**Finding the pressure at which MgSi2GeN4 (I-4) reaches a given lattice parameter c**

The question is at which pressure the lattice parameter c of MgSi2GeN4 (I-4) reaches 6.790 Å, within 0.050 Å. I answered it with PBEsol calculations in VASP. Settings other than 0, 4, 8 and 16 GPa cannot be run.

Run one, at 0 GPa: 7.810 Å. The value so far is too high. Since pressure usually shortens the lattice parameters, the next run was 8 GPa, which gave 7.352 Å. The linear estimate from the last two runs is about 17.8 GPa. The closest setting available is 16 GPa, giving 6.815 Å. That is close enough to 6.790 Å, so no further runs are needed.